Calculations with MACE-MPA-0 in MACE 0.3.16, one candidate at a time, are used to find which of 14 crystals that contain rhodium has a density of 4.8 g/cm³, within 0.4 g/cm³. We already know the mean atomic mass of all candidates:

```
candidate             mean atomic mass (u)
CuRhO2 (R-3m)                        49.61
YRh2Ge2 (I4/mmm)                     88.00
Rh2Ir (Immm)                        132.68
Al7Co4CuRh2 (Amm2)                   49.57
Al5Cu3Rh2 (Cm)                       53.14
Al2CuRh3 (P4/mmm)                    71.04
RhIr3 (C2/m)                        169.89
Al3Rh2Ru (P-3m1)                     64.64
Ti5Al6Rh (P4/mmm)                    42.01
Al12NiAgRh2 (I4/mmm)                 43.51
Ba3NbRhO7 (I4mm)                     59.98
NiCuRh4S8 (F-43m)                    56.45
Fe2CoRh (Cmcm)                       68.38
Fe3Rh3AsP2 (Pm)                      68.13
```

Among crystals that contain rhodium, a higher mean atomic mass mostly goes with a higher density, according to earlier results. This helps us choose the next candidate.

1. Our first choice is Fe2CoRh, which gives 8.9 g/cm³.
2. Since the value is too high, we look for a lower mean atomic mass. Ti5Al6Rh, at 42.01 u, gives 4.4 g/cm³.

We have found the crystal we were looking for, which ends the search.